Finding the thickness of a film with (110) faces that gives Li4HN (I4_1/a) the wanted ionisation energy

We look for the thickness of a film with (110) faces that gives Li4HN (I4_1/a) an ionisation energy of 3.58 eV, within 0.04 eV, using r2SCAN calculations in the unnamed plane-wave code. The settings that can be run are 3.4, 5.1, 6.8 and 8.5 Å, and nothing in between.

A first calculation at 6.8 Å yields 3.42 eV. The value is too low. One run alone does not tell the direction, so we try 5.1 Å next and get 3.36 eV. Wrong direction. On the other side, at 8.5 Å, the result is 3.55 eV. The target of 3.58 eV is now met within the tolerance, and the search is complete.